Which of 12 crystals that contain zinc has an elastic constant C11 of 217 GPa, within 6 GPa? I worked through them one at a time with SevenNet-0 calculations in SevenNet 0.13.0. Earlier calculations give the mean nearest-neighbour distance of each candidate, listed in the table below.

```
candidate,structure,mean nearest-neighbour distance (Å)
Zr4ZnGeC2,P-6m2,2.4697
MgZnAl4O8,F-43m,1.9388
MgZn2CuO4,P-42m,1.9923
Zn2Ga2O5,P6_3/mmc,1.9731
ZnCdSiGeO6,R3,1.8836
Zn5HgO6,P3m1,2.0206
ZnInNiAs,P3m1,2.4936
HfZn3Al3,R-3m,2.8254
Zn4CuO5,I-4m2,1.9947
Zn2AlIn3O8,R-3m,2.0347
ZnAg2SiS4,I-42m,2.2904
CaZn2O3,I4/mmm,2.1160
```

In earlier results for crystals that contain zinc, the ones with a larger mean nearest-neighbour distance mostly had a lower elastic constant C11, which is what I used here.

1. The first run, on HfZn3Al3, gives 134 GPa.
2. The value is too low, so Zr4ZnGeC2 is tried next for its smaller mean nearest-neighbour distance of 2.4697 Å. It gives 179 GPa.
3. Linearly, the last two results point to a mean nearest-neighbour distance of about 2.1693 Å. The nearest remaining crystal is CaZn2O3 with 2.1160 Å. It comes out at 196 GPa.
4. To bring the value up, Zn5HgO6 is chosen for its smaller mean nearest-neighbour distance (2.0206 Å). Result: 157 GPa.
5. That result for Zn5HgO6 goes against the trend, so the mean nearest-neighbour distance alone doesn't decide it. I continued from this point. To bring the value up, MgZnAl4O8 is chosen for its smaller mean nearest-neighbour distance (1.9388 Å). Result: 254 GPa.
6. The straight line through the last two points hits the target around a mean nearest-neighbour distance of 1.9700 Å. Zn2Ga2O5 is closest among the rest, with 1.9731 Å, and gives 216 GPa.

So this crystal is the answer, after six runs.